## Tuning MnCrO4 (Cmmm) to a wanted mean nearest-neighbour distance by varying the strain along [100] under uniaxial stress

To find the strain along [100] under uniaxial stress that brings the mean nearest-neighbour distance of MnCrO4 (Cmmm) to 1.8647 Å (within 0.0007 Å), I ran a series of PBEsol calculations with the unnamed plane-wave code. The settings available are -2.25, -1.5, -0.75 and 0 %. No other values can be run.

At −0.75 % the result is 1.8712 Å. The value so far is too high. Since stretching a crystal usually moves its atoms apart, the next setting to try is −1.5 %, and that gives 1.8652 Å. The result is within the tolerance around the target, which ends the search after two runs.